Search for the biaxial strain in the (10-10) plane that brings the density of InN (wurtzite) to 7.005 g/cm³, within 0.020 g/cm³, using PBEsol calculations in ABINIT. We are restricted to -4.5, -3, -1.5 and 0 %. Any other setting cannot be run.

First run at 0 %: 6.886 g/cm³.

-1.5 % next, because the value is too low and stretching a crystal usually lowers its density. Result: 6.999 g/cm³.

That meets the target of 7.005 g/cm³ within tolerance. No further runs needed.